This report covers a search for the pressure that gives KTaS3 (R3m) a minimum direct gap of 1.554 eV within 0.020 eV, based on TPSS calculations in Quantum ESPRESSO 7.5. The geometries were taken from a previous relaxation with r2SCAN. Calculations are restricted to the settings 0, 2, 4, 6 and 8 GPa.

The first run, at 0 GPa, gives 1.848 eV. With 2 GPa, the next run gives 1.685 eV. This follows from the first run, which used the outermost setting and returned a value that was too high, so only one side of the range was left to search. A straight line through the two latest points meets the target near 3.6 GPa, so 4 GPa is chosen. Result: 1.545 eV. That meets the target of 1.554 eV within the set tolerance, so no further runs are needed.